Which of 11 crystals of space group Cmme has a mean nearest-neighbour distance of 2.58 Å, within 0.03 Å? The mean nearest-neighbour distance is calculated for one candidate at a time with PBEsol in VASP.

The table lists the known mean atomic mass of every candidate.

```
candidate  mean atomic mass (u)
NbMoSi4                      50
Li3InS2                      33
Cd3AsP                       89
LiCuO                        29
NdBrO                        80
LiAuO                        73
TaNbW4                      168
MnFe2                        56
Li3InO2                      28
LiAgO                        44
Li3AuSe2                     63
```

In earlier results for crystals of space group Cmme, those with a higher mean atomic mass mostly showed a larger mean nearest-neighbour distance. Candidates are chosen with this in mind.

MnFe2 is taken first and gives 2.39 Å. To raise the result, NdBrO, with a higher mean atomic mass of 80 u, is calculated next: 2.60 Å. It is thus the crystal sought, found after two runs.